Crystals that contain nickel: looking for a chosen density

This search covers 10 crystals that contain nickel. The goal is a density of 15.184 g/cm³ within 0.300 g/cm³, and we calculate candidates one at a time using PBE in the unnamed code.

For every candidate, the mean atomic mass is known in advance. Here they are:

```
candidate   structure  mean atomic mass (u)
Fe2Ni5Rh         Pmmm                  63.5
Ni6Pb2B         P-62m                  86.4
Ni2PdPt          Pmmm                 104.7
TiNbNi2Si4       P2/m                  46.3
Ni2Pd2Pt3         R3m                 130.8
Ni5CuSn6        P-3m1                  89.1
AlNi             C2/m                  42.8
MnFeNi6         Fm-3m                  57.9
ZnNi3C          Pm-3m                  50.7
Al5NiCu4         C2/m                  44.8
```

For crystals that contain nickel, earlier calculations suggest that the mean atomic mass and the density tend to rise together: a higher mean atomic mass mostly means a higher density. That guides which candidate to try.

First up is Al5NiCu4, with a density of 5.369 g/cm³.

That is too low, so a crystal with a higher mean atomic mass is next: Ni2Pd2Pt3, whose mean atomic mass is 130.8 u. It gives 15.070 g/cm³.

That matches the target of 15.184 g/cm³, and the search ends after two runs.